The goal is to find, among 9 crystals of space group Amm2, one with an effective hole mass of 1.4 mₑ to within 0.1 mₑ. We compute the effective hole mass candidate by candidate, using PBEsol in the unnamed plane-wave code. Earlier calculations have the minimum direct gap for all the candidates, listed below.

```
candidate,minimum direct gap (eV)
NaLaZr2O6,3.641
ZrHfSn2Pb4O12,2.422
KScTi2O6,3.057
KScZr2O6,3.800
MgZnCd2Te4,0.964
ZrHfPb2O6,2.824
KScHf2O6,3.773
Al4Sb3As,0.450
KLaZr2O6,3.465
```

Going by earlier results for crystals of space group Amm2, those whose minimum direct gap is larger mostly have an effective hole mass that is larger. That steers the next pick.

We start with ZrHfPb2O6, whose effective hole mass comes out as 0.6 mₑ. This undershoots. The search turns to KScZr2O6, whose minimum direct gap is larger at 3.800 eV. The result is 1.8 mₑ. From a straight line through the last two results, we'd want a minimum direct gap around 3.475 eV. That points to KLaZr2O6 (3.465 eV), with a result of 1.4 mₑ. Here we have it: this crystal is the one we wanted.